The mean nearest-neighbour distance of RuSi (CsCl type) is to be brought to 2.5341 Å, within 0.0010 Å, by choosing the strain along [001] under uniaxial stress. Calculations use RPBE in VASP 6.6.1. Only the settings -4.5, -3, -1.5 and 0 % are available for calculation.

Run 1 is at 0 % and gives 2.5537 Å. The search has so far given a value that is too high. We used the fact that stretching a crystal usually moves its atoms apart to choose the next setting. That setting is -3 %. The result is 2.5402 Å.

A linear estimate gives about -4.4 %. The nearest setting that can be used is -4.5 %. It gives 2.5342 Å. This result matches the target of 2.5341 Å within the tolerance. The search ends here, after three runs.